Goal: a lattice parameter c of 12.7345 Å ± 0.0500 Å for Cd4Te2SeS (Amm2), by varying the share of Cd replaced by Zn. Calculations: SevenNet-l3i5, SevenNet 0.13.0. The available settings are 0, 25, 50, 75 and 100 %, and no others.

Start at 100 %, which gives 11.7778 Å. Since the first run, at an end setting, already gave a value that is too low, only one side is left. Next: 50 %, giving 12.4059 Å. A straight line through the last two runs reaches the target near 24 %. The nearest available setting, 25 %, gives 12.5138 Å. The trend is right but too small, so 0 % follows and gives 12.7131 Å. This lies within the tolerance. Done after four runs.